### Locating the biaxial strain in the (001) plane that yields a desired strain normal to the plane for V3B2 (P4/mbm)

Using VASP with r2SCAN, we search for the biaxial strain in the (001) plane that brings the strain normal to the plane of V3B2 (P4/mbm) to -0.5 % within 0.1 %. Runs can be carried out only at -1.6, -0.8, +0.8 and +1.6 %, with no intermediate settings.

The search begins at -0.8 %, with a result of 0.5 %. The value obtained so far is too high. It is known that a crystal that is stretched in a plane usually gets thinner across it, so the search moves to +1.6 % and obtains -1.0 %. A straight line through the last two runs reaches the target at about +0.80 %. The nearest available setting, +0.8 %, gives -0.5 %. No further adjustment is required, as this result meets the tolerance.

For reference, each run is listed below in order of execution.

\begin{tabular}{lr}
\hline
strain (\%) & normal strain (\%) \\
\hline
-0.8 & 0.5 \\
1.6 & -1.0 \\
0.8 & -0.5 \\
\hline
\end{tabular}